**On the biaxial strain in the (010) plane required for a given effective electron mass of HfO2 (P2_1/c)**

The aim is to find the biaxial strain in the (010) plane at which the effective electron mass of HfO2 (P2_1/c) equals 1.208 mₑ, within a tolerance of 0.020 mₑ. The calculations use PBEsol in GPAW. The set of settings at which calculations were possible is limited to -1, -0.5, 0, +0.5 and +1 %.

A first run is made at 0 %, giving 1.283 mₑ. The result exceeds the target, but one run alone does not show which way to move. A second run at −0.5 % gives 1.208 mₑ. With this result inside the tolerance, the search is complete after two runs.